The question is which pressure brings the mean nearest-neighbour distance of Ir (fcc) to 2.6869 Å, within 0.0020 Å. Each run uses r2SCAN in GPAW. Available settings for runs: 0, 5, 10 and 15 GPa, and none in between.

Run one: 0 GPa, with 2.7210 Å. It is known that pressure usually brings the atoms closer together. With the current value too high, the next setting is 5 GPa, giving 2.7089 Å. A straight line through the last two runs reaches the target at about 14.1 GPa. The nearest available setting, 15 GPa, gives 2.6868 Å. That meets the target of 2.6869 Å within tolerance. The search stops here, after three runs.